### HfSi2GeO8 (Pmmm): finding the pressure that gives the wanted volume per atom

At which pressure does the volume per atom of HfSi2GeO8 (Pmmm) reach 9.13 Å³, within 0.03 Å³? I answered this with r2SCAN calculations in VASP 6.6.1. Runs are possible at 0, 5, 10 and 20 GPa and at no other settings.

Starting at 0 GPa, I get 9.46 Å³. The result so far is too high. Since pressure lowers the volume per atom, I moved to 10 GPa, which gives 9.13 Å³. That is within the tolerance, so the search ends here.